The aim is the share of P replaced by Sb that brings the mean nearest-neighbour distance of AlIn3P4 (Pmm2) to 2.490 Å, within 0.020 Å. Calculations with PBE in VASP answer this. Computations were restricted to 0, 25, 50, 75 and 100 %.

The calculation at 100 % comes first and gives 2.786 Å. With the first run at an end of the range and its value too high, the remaining candidates all lie on one side. 75 % comes next and yields 2.665 Å. From a straight line through the last two results, the target lies at about 39 %. We run at 50 %, the nearest setting available, and obtain 2.588 Å. A linear estimate from the last two runs puts the target at about 18 %. The nearest setting available is 25 %, which gives 2.520 Å. Right direction, but not far enough. The next run, at 0 %, gives 2.480 Å. This is within tolerance: 0 % gives 2.480 Å, found in five runs. Interpolation between the runs places exactly 2.490 Å at about 6.3 %.